A search for elastic constant C13 among crystals of space group P-4m2

Among 15 crystals of space group P-4m2, which one reaches an elastic constant C13 of 66.9 GPa, within 3.0 GPa? Calculations with PBEsol in VASP go through them one at a time. Each candidate's mean nearest-neighbour distance is available from earlier work, summarised here:

```
candidate    mean nearest-neighbour distance (Å)
SiGeSn2                                   2.6138
YGaN2                                     2.0641
AlIn3As4                                  2.5736
TaW7                                      2.6001
Al4Bi2SbAs                                2.6297
AlGa3P4                                   2.3576
Mg4Te3Se                                  2.7143
Ga3InSb4                                  2.6772
MgCd3Te4                                  2.8017
B2SbAs                                    2.1408
NaZnCuTe2                                 2.7173
Si2GeSn                                   2.4684
ZnCd2HgSe4                                2.5730
NaIn3Sb2Te2                               2.8447
AlBAs2                                    2.2158
```

Previous results for crystals of space group P-4m2 point to a simple pattern. Where the mean nearest-neighbour distance is larger, the elastic constant C13 is mostly lower, and the search follows that.

First up is ZnCd2HgSe4, which gives 48.5 GPa. Since the value falls short, we turn to AlGa3P4, with a smaller mean nearest-neighbour distance of 2.3576 Å. The result is 61.5 GPa. A linear estimate from the last two results points to a mean nearest-neighbour distance of about 2.2681 Å. The closest remaining candidate is AlBAs2 (2.2158 Å), which gives 62.8 GPa. Below target. Next is B2SbAs, chosen for its smaller mean nearest-neighbour distance (2.1408 Å), and it gives 67.4 GPa. After four runs, the answer is B2SbAs, whose result of 67.4 GPa meets the target of 66.9 GPa.